The question was which of 12 crystals of space group I-42m has a volume per atom of 25.9 Å³, within 0.4 Å³. We calculated the volume per atom for one candidate at a time with N12 in VASP. Each candidate's mean atomic mass was available before the search:

| candidate | mean atomic mass (u) |
|---|---|
| MgAg2GeSe4 | 78.6 |
| ZnCu2GeS4 | 49.2 |
| MgAu2GeSe4 | 100.8 |
| MgCu2GeSe4 | 67.5 |
| LiAlCd2Se4 | 71.8 |
| LiCu2SbS4 | 48.0 |
| Cu2HgSbS4 | 72.2 |
| TiCdCu2Te4 | 99.7 |
| Cu2ZnSnS4 | 54.9 |
| Cu2AgSbS4 | 60.6 |
| CdCu2SnTe4 | 108.6 |
| NaCu2SbS4 | 50.0 |

We used a trend from earlier results for crystals of space group I-42m: those with a higher mean atomic mass mostly have a larger volume per atom.

A first calculation for MgCu2GeSe4 gave 22.4 Å³. The result fell short of the target, so we went to MgAg2GeSe4, whose mean atomic mass of 78.6 u is higher. It gave 25.5 Å³. That matched the target of 25.9 Å³, and no further crystals were checked.